Calculations with PBEsol in the unnamed code seek the biaxial strain in the (0001) plane at which the maximum zone-centre phonon frequency without LO shift of La2O3 (P-3m1) equals 431.25 cm⁻¹, within 0.70 cm⁻¹. The possible settings are -3, -1.5, 0, +1.5 and +3 %. Values between them were not calculated.

A first calculation at 0 % yields 437.74 cm⁻¹. The value is too high. With only one run, the direction is unclear. A run at +3 % gives 430.80 cm⁻¹. This is close enough to the target. The search took two runs in all.